Objective: identify which of 11 crystals that contain bismuth has a band gap of 1.996 eV, within 0.100 eV. The band gap is calculated with HSE06@PBE in GPAW, one candidate at a time. Structural relaxation was done separately, with PBE+D3(BJ), prior to these calculations. For guidance, the already known mean atomic mass of the candidates is tabulated below.

| candidate | mean atomic mass (u) |
|---|---|
| BiBr3 (P2_1/c) | 112 |
| BiAsN2F2 (C2/c) | 58 |
| BiSbCl (Cm) | 122 |
| Bi4Te3Se2S (Pm) | 141 |
| Bi2SeO5 (Aem2) | 72 |
| CaBiS2F (P4/nmm) | 66 |
| Bi2SbAsS4I4 (Pm) | 104 |
| AgBiTeSe (R3m) | 131 |
| InBi2SbTe3Se3 (Cm) | 127 |
| BiSbI (Cm) | 153 |
| CdBiBrO2 (P2_1/m) | 87 |

Earlier results for crystals that contain bismuth show that a higher mean atomic mass mostly goes with a smaller band gap. This guides the choice among crystals that contain bismuth. The first candidate is BiAsN2F2, with a band gap of 3.132 eV. The last value is too high. Moving to a higher mean atomic mass, the next candidate is CdBiBrO2, with 87 u. It gives 3.492 eV. The result for CdBiBrO2 moved away from the target, contrary to the rule of thumb. The mean atomic mass is therefore not the only factor. The search continues. Since the value exceeds the target, BiSbCl is chosen next for its higher mean atomic mass of 122 u. Result: 0.330 eV. Joining the last two results by a straight line gives a mean atomic mass of roughly 104 u for the target. The closest candidate left is Bi2SbAsS4I4, with 104 u. It gives 1.950 eV. This crystal is the one sought. The search is complete.